### Locating the strain along [001] under uniaxial stress that gives Si7SnC8 (Cm) a chosen mean nearest-neighbour distance

The aim is to find the strain along [001] under uniaxial stress at which the mean nearest-neighbour distance of Si7SnC8 (Cm) reaches 1.898 Å, to within 0.001 Å. Calculations with PET-OMat-S in UPET are used for this. The available settings are limited to -4.5, -3, -1.5 and 0 %.

The search starts at −4.5 %, which gives 1.879 Å.

So far the value is too low. It is known that stretching a crystal usually moves its atoms apart. Accordingly, −1.5 % is tried next and gives 1.897 Å.

That is close enough to 1.898 Å, and the search finishes here.